## Protocol: finding a chosen band gap within a set of crystals that contain thallium

The band gap is to be calculated with r2SCAN in the unnamed plane-wave code, one crystal at a time, until one of 9 crystals that contain thallium is found with a value of 1.59 eV, within 0.10 eV.

As a guide, the mean atomic mass of each candidate, already known, is listed in the following table.

```
candidate,mean atomic mass (u)
BaTlBr3 (cubic perovskite),116.28
MnTlF3 (cubic perovskite),63.26
TlBr3 (Cu3Au type),111.02
Tl2I (antifluorite),178.55
TlCdF3 (cubic perovskite),74.76
MnTlBr3 (cubic perovskite),99.81
Tl3O2 (P-3m1),129.03
Tl4HgI6 (P4/mnc),161.77
TlBr2 (R-3m),121.40
```

In earlier results for crystals that contain thallium, those with a higher mean atomic mass mostly had a smaller band gap. This trend is used to decide which candidate to try next.

The first candidate is TlBr2, with a band gap of 0.00 eV. The result lies below the target, which points to a lower mean atomic mass. The next candidate is MnTlBr3, with 99.81 u, and it gives 1.62 eV. The deviation is within the tolerance. The crystal sought has therefore been found after two runs.